The 12 crystals that contain indium are searched for a formation energy of −0.08 eV/atom, within 0.02 eV/atom, by calculating one candidate at a time with PBEsol in VASP.

The table lists the volume per atom of each candidate, as obtained in earlier calculations.

```
candidate       structure  volume per atom (Å³)
In4AgAu3O8           Imm2                14.661
ScAlIn2N4            R-3m                11.183
Sr4InAuN2            Amm2                24.140
YAlIn2N4             Cmmm                11.911
In2Ni3Sn            P-6m2                16.774
AlGa3In2Sb3As3         Cm                27.328
In4TeSeS2            Fmm2                26.772
GaIn3AsP3            Pmm2                24.680
Sc2Ga3InN6             Pm                10.565
GaInBiSb              R3m                33.159
Al2GaIn2As5            Pm                24.841
Ga2In2Sb3P             Cm                29.092
```

In earlier results for crystals that contain indium, the formation energy is mostly higher where the volume per atom is larger. Candidates are chosen accordingly.

The first candidate is In2Ni3Sn, with a formation energy of −0.27 eV/atom. Since the value is too low, the search moves to a larger volume per atom: Sr4InAuN2 (24.140 Å³), giving −0.60 eV/atom. Sr4InAuN2 moved the result away from the target, so the volume per atom is not the only factor. The search continues. Since the value is too low, the search moves to a larger volume per atom: GaInBiSb (33.159 Å³), giving 0.01 eV/atom. Too high. Next is Ga2In2Sb3P, whose volume per atom is smaller at 29.092 Å³, giving −0.09 eV/atom. This crystal meets the target −0.08 eV/atom within the tolerance and ends the search after four runs.